The task is set for Si6SnC7 (I-4m2). At which biaxial strain in the (001) plane does its volume per atom come to 11.44 Å³, within 0.03 Å³? Calculations with PBE in VASP are used to answer this. The runs are limited to -2, -1, 0, +1 and +2 %.

The starting point is 0 %. There, 11.23 Å³ is found.

+1 % is chosen next. The reason is that the current value is too low and stretching a crystal usually gives it more volume. The run at +1 % gives 11.38 Å³.

Moving on in the same direction, +2 % is tried. It gives 11.52 Å³.

The target of 11.44 Å³ is bracketed by +1 % and +2 %. These settings are neighbours, so nothing lies between them. Neither result is within the tolerance. +1 % gives the closest value, 11.38 Å³. The estimate from a straight line between the two is about +1.4 %.